We ask at which pressure the lattice parameter a of Al2Cu3Rh3 (R-3m) reaches 4.2409 Å, within 0.0030 Å. PBE calculations in VASP 6.6.1 answer this. Calculations are available only at 0, 2, 4 and 8 GPa.

Run one uses 4 GPa and gives 4.2292 Å. So far the value is too low. The next setting is 2 GPa, chosen because pressure usually shortens the lattice parameters. It gives 4.2426 Å.

This is within the tolerance of the target, so the search stops. An interpolation between the runs places exactly 4.2409 Å at about 2.25 GPa.